The aim is to find the biaxial strain in the (10-10) plane at which AlAgS2 (P3m1) has a minimum direct gap of 2.561 eV, within 0.010 eV. Method: r2SCAN+D3(BJ) in the unnamed code. The available settings are -1, -0.5, 0, +0.5 and +1 %, and no others can be run.

At 0 % the result is 2.448 eV. That is too low, and one run does not show which way to go. A second run at -1 % gives 2.566 eV. The result lies within the tolerance, so no further run is needed. Between the runs, the target of 2.561 eV lies at about -0.958 %.